## Which biaxial strain in its plane gives NiCuO4 (single layer) the mean nearest-neighbour distance we want?

For NiCuO4 (single layer), the aim is a mean nearest-neighbour distance of 1.8935 Å, within 0.0020 Å. The question is what biaxial strain in its plane gets there, and PET-OMat-S calculations in UPET 0.3.1 answer it. The calculations can only be run at a fixed set of settings: 0, +1, +2 and +3 %.

At +1 %, the starting point, the result is 1.8832 Å. It is well established that stretching a crystal usually moves its atoms apart. Given that the current value is too low, +3 % is the natural next choice, and it yields 1.8987 Å. The last two points, joined by a straight line, suggest about +2.3 %. Taking the nearest setting, +2 %, the result is 1.8905 Å. The two neighbouring settings +2 % and +3 % straddle the target of 1.8935 Å, but neither result is close enough to count. The smaller miss belongs to +2 %, with 1.8905 Å. Joining the two results with a straight line puts the target at about +2.4 %.